**Crystals of space group C2/m: selection by band gap**

Candidates: 10 crystals of space group C2/m. Target band gap 0.441 eV ± 0.100 eV. One calculation per candidate, PBEsol, CP2K. Input structures: relaxed with LDA. Listed below: candidates and mean atomic mass (known beforehand).

| candidate | mean atomic mass (u) |
|---|---|
| AlGaO3 | 28.94 |
| Y6ScGaN8 | 47.51 |
| RbKRe4As4 | 116.91 |
| ScAlO3 | 23.99 |
| NbAs2 | 80.92 |
| LiCrO2 | 22.73 |
| NaCrO2 | 26.75 |
| Al5In2 | 52.08 |
| NiAu3 | 162.40 |
| AlInO3 | 37.96 |

For crystals of space group C2/m, earlier results give a trend: where the mean atomic mass is higher, the band gap is mostly smaller. The choice of candidates follows this. RbKRe4As4 first. Result 0.000 eV. To bring the result up, NbAs2 is calculated next, with a lower mean atomic mass of 80.92 u. It gives 0.000 eV. This is too low, so the next candidate has a lower mean atomic mass: Al5In2, with 52.08 u. It gives 0.000 eV. Below target, so lower mean atomic mass next: AlInO3, mean atomic mass 37.96 u, gives 2.167 eV. A line through the last two points gives mean atomic mass near 49.21 u. Y6ScGaN8, at 47.51 u, is nearest. Result 0.178 eV. After five runs, the search ends here. Judging by the results to date and the rule used to choose candidates, the mean atomic mass of the wanted crystal should lie between 37.96 u and 47.51 u, but no remaining candidate has a mean atomic mass in that interval. The nearest was Y6ScGaN8, with 0.178 eV.